## Setting the in-plane stress of GeO2 (Pbcn) by biaxial strain in the (001) plane

This section determines the biaxial strain in the (001) plane at which GeO2 (Pbcn) has an in-plane stress of 3.447 GPa, within 0.700 GPa, using LAK in VASP 6.6.1. Calculations can only be run at -1.5, -0.75, +0.75 and +1.5 %.

The first run, at -0.75 %, gives -4.182 GPa.

Because more stretching needs more tensile stress, a value that is too low calls for a move toward +0.75 %. The run there gives 3.791 GPa.

With this, the search is complete after two runs.